The target is a mean nearest-neighbour distance of 2.2805 Å for Zr2Hf2C3N (R-3m). A deviation of up to 0.0020 Å is acceptable. We change the biaxial strain in the (0001) plane and calculate with SevenNet-l3i5 in SevenNet. Keep in mind that only a few settings are available. They are -3.6, -2.4, -1.2 and 0 %.

First we try 0 %. We obtain 2.2971 Å. The current value is too high. Here the physics helps, since stretching a crystal usually moves its atoms apart. The next setting is therefore -1.2 %. It gives 2.2866 Å. From the last two runs, a linear estimate gives about -1.9 %. The nearest available setting is -2.4 %. It yields 2.2767 Å. Look at -2.4 % and -1.2 %. No other setting lies between them. The target of 2.2805 Å falls between their results. But both results miss the tolerance. So the search ends with -2.4 % as the closest, at 2.2767 Å. Drawing a straight line between the two results gives about -1.9 %.